Mean nearest-neighbour distance of KCl (rock salt) as a function of biaxial strain in the (001) plane

At which biaxial strain in the (001) plane does the mean nearest-neighbour distance of KCl (rock salt) reach 3.11 Å, within 0.01 Å? This is determined by calculations with PBE+D3(BJ) in SIESTA 5.4.2. No settings other than -3.6, -2.4, -1.2 and 0 % were considered in the calculations.

A first run is made at 0 %. It gives 3.14 Å. The next run used -2.4 %, which gave 3.07 Å. This setting was chosen on the side indicated by physics, since stretching a crystal usually moves its atoms apart and the preceding value was too high. A straight line through the last two runs reaches the target at about -1.0 %. The nearest available setting is -1.2 %, which gives 3.10 Å. The deviation from the target is within the tolerance. The search was therefore closed.

For reference, all runs are collected below in the order in which they were performed.

```
strain (%),mean nearest-neighbour distance (Å)
0,3.14
-2.4,3.07
-1.2,3.10
```